This section traces a search for the biaxial strain in the (001) plane at which the mean nearest-neighbour distance of InP (zinc blende) equals 2.5359 Å, within 0.0010 Å, based on LDA calculations performed in SIESTA 5.4.2. No settings other than -2, -1, 0, +1 and +2 % were considered in the runs.

Starting at +2 %, the result is 2.5510 Å. The current value is too high, and the physics offers a clear guide here: stretching a crystal usually moves its atoms apart. Following this, the search turns to 0 %, where the value is 2.5360 Å. That result is close enough to the target, so no further runs are needed. In total the search took two runs.